## Matching a target effective hole mass within a set of crystals that contain oxygen

We searched 10 crystals that contain oxygen for an effective hole mass of 0.479 mₑ (within 0.060 mₑ). The effective hole mass of each candidate was computed in turn with PBE+D3 in CP2K. The geometries used throughout were relaxed beforehand with PBEsol, a different method from the one used for the properties. Each candidate's minimum direct gap is already available from earlier calculations, and we list these values here.

```
candidate  structure  minimum direct gap (eV)
SiTeO4          Cmmm                     0.97
AlGaIn2O6      P-6m2                     2.17
SiGe3O8          R-3                     1.48
GeTeO4          Cmmm                     1.65
Si3SnO8          R3m                     3.18
SnTeO4          Cmmm                     1.77
Ga2O3           R-3c                     2.94
GaInO3           R3c                     1.81
SiCO4         C222_1                     6.50
Si2N2O        Cmc2_1                     5.78
```

Among crystals that contain oxygen, a larger minimum direct gap has mostly gone together with a larger effective hole mass in earlier results. This trend guides which candidate we try next.

The first candidate is SiGe3O8, with an effective hole mass of 0.805 mₑ.

This is too high, so we turn to a crystal with a smaller minimum direct gap: SiTeO4, whose minimum direct gap is 0.97 eV. It gives 0.506 mₑ.

This is within the tolerance of the target value, so this crystal is the one we were looking for, found after two runs.